Our target is a density of 5.261 g/cm³ for AlGaIn2As4 (P-42m), within 0.050 g/cm³, and the setting to vary is the share of As replaced by P. Each run is an LDA calculation in CP2K 2026.2. Only certain settings are open to the calculations here, namely 0, 25, 50, 75 and 100 %.

The first run, at 75 %, gives 4.489 g/cm³.

That is too low, and a single run does not show which way to go, so a second is made at 25 %. It gives 5.007 g/cm³.

Drawing a straight line through the two most recent results puts the target near 0 %. We run at 0 %, the closest setting on offer, and get 5.240 g/cm³.

That is within the tolerance, so the search stops here.